### Thickness of a film with (010) faces as a control on the mean nearest-neighbour distance of Zn2CdHgS4 (Cm)

We ask at which thickness of a film with (010) faces the mean nearest-neighbour distance of Zn2CdHgS4 (Cm) reaches 2.3235 Å, within 0.0020 Å, and answer with PBEsol calculations in GPAW. Runs are available at 3.9, 5.9, 7.9 and 9.9 Å and at no other setting.

At 7.9 Å, the first calculation yields 2.3283 Å.

Since the value exceeds the target and one run gives no direction, we add a run at 5.9 Å. It returns 2.3235 Å. That meets the target of 2.3235 Å within the tolerance, and the search stops after two runs.